Using the unnamed code at the PBE level, we search for the share of In replaced by Ga at which In2AsP (P-4m2) attains a bulk modulus of 64.31 GPa, to within 0.80 GPa. The search is restricted to the discrete settings 0, 25, 50, 75 and 100 %.

An initial run at 25 % yields 56.22 GPa. As the result lies below the target and the direction of change is not yet known, a second calculation is carried out at 0 %. It gives 53.31 GPa. From a linear estimate through the last two points, the target should lie at roughly 95 %. At 100 %, the closest available setting, we obtain 68.54 GPa. A straight line through the last two runs reaches the target at approximately 72 %. The nearest available setting, 75 %, gives 64.12 GPa. The target is reproduced within the tolerance, and the search terminates at this point.